### Tuning the mean nearest-neighbour distance of Ga2InP3 (P3m1) through the biaxial strain in the (0001) plane

Using r2SCAN in VASP 6.6.1, we determine the biaxial strain in the (0001) plane at which Ga2InP3 (P3m1) attains a mean nearest-neighbour distance of 2.3763 Å, to within 0.0007 Å. We compute this quantity only at -2.25, -1.5, -0.75 and 0 %.

At 0 %, the calculation yields 2.3862 Å. So far the value is too high. The known trend that stretching a crystal usually moves its atoms apart points toward -0.75 %, and the run there produces 2.3813 Å.

The straight line through the two most recent points crosses the target at roughly -1.52 %. Running at -1.5 %, as close as the settings allow, gives 2.3765 Å. The result meets the tolerance, and no further runs are needed.